## Finding a target ionisation energy among films with (100) faces

Sought is a crystal among 13 films with (100) faces whose ionisation energy is 5.530 eV (within 0.100 eV). Candidates are calculated one after the other with r2SCAN, using the unnamed plane-wave code.

The band gap of each candidate, known from earlier calculations, is listed in the table below.

| candidate | crystal structure | film | band gap (eV) |
|---|---|---|---|
| Ba2Sr2P2O(100) | I4/mmm | 9.6 Å | 0.9 |
| Ca2PtO4(100) | Pbam | 8.6 Å | 0.6 |
| AlAgHg2S4(100) | I-42m | 11.5 Å | 1.6 |
| Si2Sn(100) | Imma | 4.0 Å, H-capped | 1.6 |
| Cd3Hg2SeS4(100) | I-4m2 | 6.3 Å | 1.3 |
| ThHfSi2O8(100) | I-4m2 | 6.9 Å | 4.6 |
| Ga2O3(100) | Pbcn | 14.7 Å | 3.0 |
| CaLi2SiO4(100) | I-42m | 7.5 Å | 4.2 |
| YScInN3(100) | Imm2 | 10.0 Å | 0.2 |
| Si3SnH(100) | – | 13 Å, H-capped, H at the surface | 1.1 |
| In2BAs3(100) | Imm2 | 7.8 Å | 0.8 |
| Mg2AlAgS4(100) | I-42m | 14.2 Å | 2.0 |
| HfO2(100) | P4_2/nmc | 8.8 Å | 3.7 |

Among films with (100) faces, a larger band gap has mostly been found together with a higher ionisation energy in earlier results. The choice of the next candidate was guided by this.

The search is started with Ba2Sr2P2O(100). Its ionisation energy is found to be 2.265 eV. Too low a value is found, so the search moves to a larger band gap. For CaLi2SiO4(100), with 4.2 eV, 7.186 eV is obtained. Following a straight line through the last two results, a band gap of about 3.1 eV should fit. Ga2O3(100), with 3.0 eV, is the nearest remaining and gives 6.832 eV. With the result above the target, AlAgHg2S4(100) is calculated next, as its band gap of 1.6 eV is smaller. This yields 6.590 eV. Since the value is too high, a smaller band gap is looked for. Si3SnH(100) (1.1 eV) is chosen and gives 4.761 eV. The linear estimate from the last two results is a band gap of about 1.3 eV. The remaining candidate nearest to that is Cd3Hg2SeS4(100), at 1.3 eV, and it gave 5.636 eV. Search outcome: no match. According to the guiding rule and the values computed so far, the wanted crystal should have a band gap in the range 1.1 eV to 1.3 eV. No candidate left untested falls within this range. The closest value, 5.636 eV, was given by Cd3Hg2SeS4(100).